Screening crystals of space group P3m1 for a target maximum atomic spin moment

Which of 12 crystals of space group P3m1 has a maximum atomic spin moment of 0.76 μB, within 0.04 μB? The maximum atomic spin moment is calculated for one candidate at a time, with PBE+D3(BJ) in GPAW 26.7.0.

Earlier calculations report the mean nearest-neighbour distance for all candidates. The values are collected in the following table.

```
candidate    mean nearest-neighbour distance (Å)
VInTe3                                    2.7683
Hf3V2Se8S2                                2.5673
PtReSeS3                                  2.4292
V2WMoS8                                   2.3742
Ti3V2Se8S2                                2.4813
VSn2Te3SeS2                               2.6766
NbReMo2S8                                 2.4116
VMo2Se3S3                                 2.4238
VMoTeS3                                   2.4310
HfV4Se5S5                                 2.4429
VWTeS3                                    2.4364
Zr3V2Se8S2                                2.5742
```

Among crystals of space group P3m1, a larger mean nearest-neighbour distance mostly goes with a larger maximum atomic spin moment. This follows from earlier results and guides the search.

We start with PtReSeS3, which gives 0.15 μB. Too low. A crystal with a larger mean nearest-neighbour distance is next. Zr3V2Se8S2 has 2.5742 Å and gives 1.22 μB. The last two results, on a straight line, put the target near 2.5119 Å in mean nearest-neighbour distance. The nearest remaining candidate, Ti3V2Se8S2 (2.4813 Å), gives 1.00 μB. Too high. A crystal with a smaller mean nearest-neighbour distance is next. VMoTeS3 has 2.4310 Å and gives 0.60 μB. A straight line through the last two results puts the target at a mean nearest-neighbour distance of about 2.4511 Å. Of the candidates left, HfV4Se5S5 comes nearest, with 2.4429 Å. It gives 0.98 μB. This is too high, so the next candidate has a smaller mean nearest-neighbour distance: VWTeS3, with 2.4364 Å. It gives 0.62 μB. The screening stops here with no hit. By the guiding rule and the data so far, the mean nearest-neighbour distance of the wanted crystal should lie between 2.4364 Å and 2.4429 Å. Among the untried candidates, none has a mean nearest-neighbour distance in this window. The closest value came from VWTeS3: 0.62 μB.